Which of 12 crystals that contain nickel has a maximum zone-centre phonon frequency without LO shift of 432 cm⁻¹, to within 10 cm⁻¹? The maximum zone-centre phonon frequency without LO shift is calculated with LDA in SIESTA 5.4.2, one candidate at a time. Below are the candidates and their already known mean atomic mass.

| candidate | structure | mean atomic mass (u) |
|---|---|---|
| Mn2GaNiN | P4/mmm | 50.5 |
| NiAu2Sn | P4/mmm | 142.8 |
| CoNiSi4 | P4/mmm | 38.3 |
| ScNiBi | half-Heusler | 104.2 |
| NiAs | NiAs type | 66.8 |
| Ni2TeSe | P4mm | 81.0 |
| NiF2 | rutile | 32.2 |
| Ni2RuGe6 | P-3m1 | 72.7 |
| FeNi | P4/mmm | 57.3 |
| NiW | Pmm2 | 121.3 |
| TiNiSi2 | P4/mmm | 40.7 |
| NiSi | Pmmn | 43.4 |

In earlier results for crystals that contain nickel, the maximum zone-centre phonon frequency without LO shift was mostly lower where the mean atomic mass was higher. This rule, limited to crystals that contain nickel, informs the selection.

The search starts with NiAs, whose maximum zone-centre phonon frequency without LO shift comes out at 296 cm⁻¹. Since the value is too low, CoNiSi4 is chosen for its lower mean atomic mass of 38.3 u. Its result is 446 cm⁻¹. On a linear estimate the target needs a mean atomic mass of about 41.0 u. Among the remaining candidates, TiNiSi2 is closest at 40.7 u. Its result is 426 cm⁻¹. This crystal is the one sought. The search is complete after three runs.